**Screening crystals of space group P3m1 for a target volume per atom**

The task is to identify which of 14 crystals of space group P3m1 has a volume per atom of 23.493 Å³, within 0.500 Å³. The volume per atom is calculated with GFN1-xTB in tblite, one candidate at a time.

The candidates are listed below together with their mean atomic mass, which is known beforehand.

```
candidate,mean atomic mass (u)
Al2Ga3InAs6,69.0
B4AsN3,20.0
Ga4SbAs2P,72.7
AlIn3AsP3,67.4
Si3Ge3SnC,54.1
AlGa3As3N,59.4
AlGaAsP,50.7
VSi3C4,22.9
AlGa2InAs4,72.6
WMoSeS3,75.8
B6As3P2N,30.5
Si6GeSn2C7,35.2
ZrW3Se5S3,94.5
Al4In2As3P3,54.6
```

Among crystals of space group P3m1, a higher mean atomic mass has in earlier results mostly gone with a larger volume per atom, and the selection is guided accordingly. The search begins with VSi3C4, which gives 11.106 Å³. This is too low, so a crystal with a higher mean atomic mass is taken next. The choice is Al2Ga3InAs6, with a mean atomic mass of 69.0 u, and it gives 23.451 Å³. This crystal therefore meets the target of 23.493 Å³, and the search concludes after two runs.